### Adjusting pressure to reach a chosen lattice parameter a in NiCu7 (Cmmm)

This search varies the pressure for NiCu7 (Cmmm). The target lattice parameter a is 5.077 Å, within 0.007 Å. Each run is a calculation with PBE in SIESTA 5.4.2. Calculations can be done at 0, 4, 8, 12 and 16 GPa and at no other setting.

Run 1 is at 8 GPa. It gives 5.026 Å. Result so far: too low. From physics, pressure usually shortens the lattice parameters. The search therefore continues with 0 GPa, which gives 5.101 Å.

Drawing a straight line through the last two results points to about 2.6 GPa. The next run is at 4 GPa, the nearest possible. It gives 5.076 Å. The result is close enough to the target. No further run is needed.